**Co11Rh (Pmm2): adjusting the pressure to reach a given volume per atom**

The task is to find the pressure at which Co11Rh (Pmm2) has a volume per atom of 10.13 Å³, to within 0.04 Å³, using calculations with PBEsol in VASP. You are limited to the settings 0, 5, 10, 15 and 20 GPa, and no runs can be made at values in between.

The first calculation, at 5 GPa, yields 10.47 Å³. Since the value is too high and pressure lowers the volume per atom, there is no need to test settings on the other side. The next run, at 10 GPa, produces 10.28 Å³. A straight line through the last two runs reaches the target at about 13.9 GPa. The nearest available setting is 15 GPa, and it gives 10.11 Å³. This lies within the tolerance of the target, so the search ends here.